The work function across films with (001) faces that contain oxygen and how to locate a target value

Here we search 12 films with (001) faces that contain oxygen for a work function of 4.799 eV within 0.090 eV. We run PBE calculations in VASP, one candidate after the other. Before starting, it helps to look at what is already known. The mean nearest-neighbour distance of each candidate has been calculated before and is given below.

| candidate | crystal structure | film | mean nearest-neighbour distance (Å) |
|---|---|---|---|
| TiSi2O6(001) | C2/c | 10.1 Å | 1.6549 |
| SrCuO2(001) | Cmcm | 6.0 Å | 2.0479 |
| Sr2FeO4(001) | I4/mmm | 6.2 Å | 2.1180 |
| Sr2VO4(001) | I4/mmm | 19.2 Å | 2.1236 |
| Sr2AgO4(001) | I4/mmm | 12.5 Å | 2.1897 |
| TiWO4(001) | P2/c | 7.3 Å | 1.9011 |
| BaAgO2(001) | Cmcm | 6.6 Å | 2.1898 |
| FeNiCuO3(001) | – | 13 Å, Cu at the surface | 2.0569 |
| Na4IrO4(001) | I4/m | 9.5 Å | 2.0981 |
| Fe2NiO3(001) | – | 13 Å, Fe at the surface | 2.0841 |
| NiO(001) | rock salt | 6.3 Å | 2.0749 |
| Sr2CrO4(001) | I4/mmm | 12.7 Å | 2.1193 |

Earlier results for films with (001) faces that contain oxygen suggest a trend: a larger mean nearest-neighbour distance usually comes with a smaller work function. The choice of candidates follows this trend. We begin with Na4IrO4(001), which gives 3.353 eV. We fell short, so next comes TiWO4(001), whose mean nearest-neighbour distance of 1.9011 Å is smaller. Its result is 4.459 eV. To bring the result up, we pick a crystal with a smaller mean nearest-neighbour distance, namely TiSi2O6(001) at 1.6549 Å. The calculation gives 6.928 eV. After three runs, the search ends without a match. The results so far, together with the rule that guided the search, place the wanted crystal at a mean nearest-neighbour distance between 1.6549 Å and 1.9011 Å, but none of the untried candidates falls in that range. The closest result was that of TiWO4(001), at 4.459 eV.